The task is to find the share of P replaced by As at which ZnSiP2 (I-42d) has a density of 4.39 g/cm³, within 0.06 g/cm³. For this, calculations are made with HSE06 in VASP. It should be kept in mind that runs are possible at 0, 25, 50, 75 and 100 % and at no other settings.

The first run is made at 25 %, and a value of 3.75 g/cm³ is obtained. The result is too low, but with only one run it is not known which way the setting should be changed. A second run is therefore made at 75 %, and 4.39 g/cm³ is obtained. This is within the tolerance, so the search is complete.